Task: find the biaxial strain in the (110) plane at which the minimum direct gap of Lu2ScInN4 (I-4m2) reaches 0.387 eV, within 0.009 eV. Calculations use LDA in FLEUR MaX-R8.1. The crystal structures were relaxed beforehand with PBEsol. Runs are possible at -2.25, -1.5, -0.75 and 0 % only.

Start at 0 %. Result: 0.504 eV. Too high on the first run, which used an end setting. The remaining settings all lie on one side. Next: -0.75 %. Result: 0.449 eV.

A straight line through the last two runs reaches the target at about -1.60 %. The nearest available setting is -1.5 %. It gives 0.389 eV. That meets the target of 0.387 eV within the tolerance. No further runs are needed.